Using AM05 in Quantum ESPRESSO 7.5, we go through 13 crystals that contain zinc one by one, looking for a band gap of 2.22 eV within 0.10 eV. For the structures, we relied on a prior relaxation with PBE. For every candidate, the mean atomic mass is known in advance. Here they are:

\begin{tabular}{lrr}
\hline
candidate & structure & mean atomic mass (u) \\
\hline
MgZnHg2Te2Se2 & Pmm2 & 113.00 \\
HfZn4SnO8 & P2/m & 49.05 \\
ZnCu & CsCl type & 64.46 \\
Zn2Ni3Pd3N2 & P4mm & 65.41 \\
Mg2ZnHgTe4 & R3m & 103.12 \\
Mg3ZnO4 & R3m & 25.29 \\
ZnHgPt2F12 & P-1 & 55.26 \\
ZnSO4 & F-43m & 26.91 \\
CaZnCd2O4 & Pm & 49.28 \\
CaZnPt2F12 & P-1 & 45.22 \\
Ta2Zn2O7 & C2/m & 54.97 \\
ZnRh2O4 & spinel & 47.89 \\
Ca2ZnCdS4 & P4/mmm & 48.27 \\
\hline
\end{tabular}

In earlier results for crystals that contain zinc, the ones whose mean atomic mass is higher mostly have a band gap that is smaller, so the mean atomic mass is a useful guide here.

Our first calculation is for Ca2ZnCdS4 and gives 0.00 eV. Below the target. Mg3ZnO4 has a lower mean atomic mass, 25.29 u, and gives 2.25 eV. So this is the one, and no further candidates need checking.